For ZrSi (Cmcm), we ask which thickness of a film with (110) faces gives a work function of 2.877 eV, with a tolerance of 0.020 eV, and answer it with PBEsol runs in Quantum ESPRESSO 7.5. Runs can be performed at 3.5, 7, 10.5 and 13.9 Å, but not at any intermediate setting.

We start at 13.9 Å, which gives 2.795 eV.
The first run used an end setting of the range and gave a value that is too low, so only settings on one side remain. We therefore continue with 7 Å, which gives 2.873 eV.
This is within the tolerance, so the search ends here after two runs.